Searching among crystals that contain lithium for a crystal with a chosen volume per atom

Which of 11 crystals that contain lithium has a volume per atom of 10.1 Å³, to within 0.6 Å³? The volume per atom is calculated for one candidate after another with SevenNet-l3i5 in SevenNet. The mean atomic mass is already known for each candidate and is listed below.

```json
[
  {"candidate": "LiInSeS (I2_12_12_1)", "mean atomic mass (u)": 58.20},
  {"candidate": "Li2CuO2 (Immm)", "mean atomic mass (u)": 21.88},
  {"candidate": "Li6NbAsO8 (P2)", "mean atomic mass (u)": 21.09},
  {"candidate": "LiNbO3 (Cmcm)", "mean atomic mass (u)": 29.57},
  {"candidate": "Li4NbZn3O8 (R-3m)", "mean atomic mass (u)": 27.80},
  {"candidate": "LiCoF4 (P2_1/c)", "mean atomic mass (u)": 23.64},
  {"candidate": "LiCuO (I4/mmm)", "mean atomic mass (u)": 28.83},
  {"candidate": "Sr2Li2AlSn (P6_3mc)", "mean atomic mass (u)": 55.80},
  {"candidate": "Li2NbSbO6 (R-3)", "mean atomic mass (u)": 32.45},
  {"candidate": "Li2Sn2O5 (Ccc2)", "mean atomic mass (u)": 36.81},
  {"candidate": "LiScNbS4 (P2/m)", "mean atomic mass (u)": 39.01}
]
```

For crystals that contain lithium, earlier results indicate that volume per atom is mostly larger where mean atomic mass is higher. The search uses this to pick candidates. The first candidate is LiCoF4, with a volume per atom of 11.3 Å³. Since the result is above the target, Li6NbAsO8 is chosen next for its lower mean atomic mass of 21.09 u. Its result is 9.3 Å³. Next, Li2CuO2 is chosen, since its mean atomic mass of 21.88 u lies nearest to the 22.11 u given by a straight line through the last two results. It gives 10.1 Å³. Being within the tolerance, this crystal concludes the search.